The target is a defect formation energy of 8.0 eV, with a tolerance of 0.4 eV, among 8 point defects in crystals that contain nitrogen. Each candidate is calculated in turn with PBEsol in GPAW.

Earlier calculations give the outward shift of the neighbours for every candidate, as listed here.

| candidate | crystal structure | defect | mean outward shift of neighbours (Å) |
|---|---|---|---|
| Si3N4 | P31c | Si vacancy (site 1 of 2), cell of 27 atoms | 0.5 |
| MgGeN2 | R-3m | N vacancy, cell of 27 atoms | 0.0 |
| HfN | rock salt | Hf vacancy, cell of 31 atoms | 0.0 |
| B2PN | R3m | B-on-N antisite, cell of 28 atoms | 0.1 |
| SiGe3Sn2N8 | Pm | Si-on-Ge antisite (site 1 of 3), cell of 28 atoms | -0.1 |
| Si5GeN8 | Pm | Ge-on-Si antisite (site 2 of 5), cell of 28 atoms | 0.1 |
| ZnSiN2 | R3m | Zn vacancy, cell of 27 atoms | 0.0 |
| Si3Ge3N8 | R-3m | Ge vacancy (4-fold site), cell of 27 atoms | 0.2 |

The choice of candidates follows a pattern seen in earlier results for point defects in crystals that contain nitrogen: a larger outward shift of the neighbours mostly comes with a higher defect formation energy.

Starting with the Si vacancy in Si3N4, the calculation gives 9.8 eV.

The result exceeds the target. Moving to a smaller outward shift of the neighbours, the next candidate is the Ge vacancy in Si3Ge3N8 (0.2 Å), which gives 8.2 eV.

The search ends here, since this crystal meets the target of 8.0 eV.